# Matching a wanted volume per atom among crystals that contain gallium

To find a volume per atom of 20.20 Å³, within 0.40 Å³, among 9 crystals that contain gallium, we calculate the volume per atom of single candidates in turn, with LDA in CP2K 2026.2. The following table gives the mean atomic mass of all candidates, known before the search begins.

```
candidate	structure	mean atomic mass (u)
Al2GaAg3Se6	C2	76.76
AlGaAg2S4	I-4	55.09
AlGaIn4Se3S3	Cm	74.09
ScAl2GaP4	Pm	36.57
GaInGe2Te5	P3m1	107.53
Al2Ga5Sb4P3	R3m	70.18
Al4GaP5	R3m	33.25
GaAlN2	Pmma	31.18
GaN	rock salt	41.87
```

Earlier results for crystals that contain gallium show that those with a higher mean atomic mass mostly have a larger volume per atom. We use this to guide the choice.

We begin with Al2Ga5Sb4P3, for which the calculation gives 24.33 Å³. The result is above the target. We therefore try AlGaAg2S4, with a lower mean atomic mass of 55.09 u, and obtain 20.30 Å³. The search is finished, since this crystal comes close enough to 20.20 Å³. It took two runs.